Task: among 12 crystals that contain niobium, find one with a volume per atom of 15.49 Å³ (tolerance 1.00 Å³). Method: PBE, in VASP, one candidate per run.

Candidates and their known mean atomic mass:

```
candidate  structure  mean atomic mass (u)
NbP               C2                    62
Nb2MoTe6          P1                   116
Ta2NbO2        P-6m2                    97
NbTe         WC type                   110
NbC2            R-3m                    39
Zr2NbN3         R-3m                    53
NbSnTe4        F-43m                   120
NbSiN3          P2_1                    33
NbSnSb3         R-3m                   115
NbC2          P6/mmm                    39
Zr2NbTe4       F-43m                   112
NbWS4          P-43m                    67
```

In earlier results for crystals that contain niobium, the volume per atom is mostly larger where the mean atomic mass is higher. This is used to select among the candidates. Starting with Nb2MoTe6, the volume per atom comes out as 28.38 Å³. Since the last result is too high, the next candidate has a lower mean atomic mass: NbWS4, at 67 u, giving 23.90 Å³. The result exceeds the target. Next: NbC2 (R-3m), whose mean atomic mass is lower (39 u). Result: 10.15 Å³. A straight line through the last two results puts the target at a mean atomic mass of about 50 u. Nearest among those left: Zr2NbN3 (53 u), which gives 13.78 Å³. Linear estimate from the last two results: mean atomic mass about 60 u. Closest remaining candidate: NbP, at 62 u. Result: 15.99 Å³. The target is 15.49 Å³, and this crystal meets it. Total: five runs.